The aim is to find the pressure that brings the lattice parameter a of Y2HfGeO7 (Cm) to 25.721 Å, within 0.030 Å. This is done by a sequence of calculations with PET-MAD-S 1.6 in UPET 0.3.1. The settings open to calculation are restricted to 0, 2.5, 5, 7.5 and 10 GPa.

The search is begun at 0 GPa, where 25.919 Å is obtained. Because the current result is too high and pressure usually shortens the lattice parameters, the search proceeds to 5 GPa. The value found there is 25.580 Å. If the last two runs are joined by a straight line, the target is reached at about 2.9 GPa. The nearest setting that can be used is 2.5 GPa, where the value is 25.734 Å. With this result the target of 25.721 Å is reached within the tolerance, and the search is ended.